### Screening crystals of four elements for effective hole mass

Given 10 crystals of four elements, we look for one whose effective hole mass equals 1.78 mₑ within 0.07 mₑ, calculating candidates one by one with LDA in SIESTA. These calculations start from structures relaxed with PBEsol. Values of band gap for the candidates, known from earlier calculations, are given in the table.

```json
[
  {"candidate": "Zr2HfSiO8", "structure": "I-4", "band gap (eV)": 4.1},
  {"candidate": "Al2GaInP4", "structure": "R3m", "band gap (eV)": 1.1},
  {"candidate": "Zn2Pb3Se2S3", "structure": "R3m", "band gap (eV)": 0.7},
  {"candidate": "ZrSnPb2O6", "structure": "P4mm", "band gap (eV)": 2.2},
  {"candidate": "Y2TaNbO8", "structure": "C2", "band gap (eV)": 3.5},
  {"candidate": "Ga2AgAuS4", "structure": "P222_1", "band gap (eV)": 0.5},
  {"candidate": "MgZnGa4O8", "structure": "F-43m", "band gap (eV)": 2.9},
  {"candidate": "Li2CdSiSe4", "structure": "I-4", "band gap (eV)": 2.3},
  {"candidate": "Ca2YInSe5", "structure": "Cmc2_1", "band gap (eV)": 1.3},
  {"candidate": "Al2GaBN4", "structure": "I-42m", "band gap (eV)": 3.0}
]
```

Earlier results for crystals of four elements show that those with a larger band gap mostly have a larger effective hole mass. This guides the choice of the next candidate.

The first run concerns Li2CdSiSe4 and gives 0.88 mₑ. This is too low, so a crystal with a larger band gap is tried next: Zr2HfSiO8, whose band gap is 4.1 eV. It gives 2.03 mₑ. Drawing a straight line through the last two points gives a target band gap of about 3.7 eV. The candidate closest to this is Y2TaNbO8, with 3.5 eV. It yields 1.80 mₑ. The condition is satisfied, and the search is complete after three runs.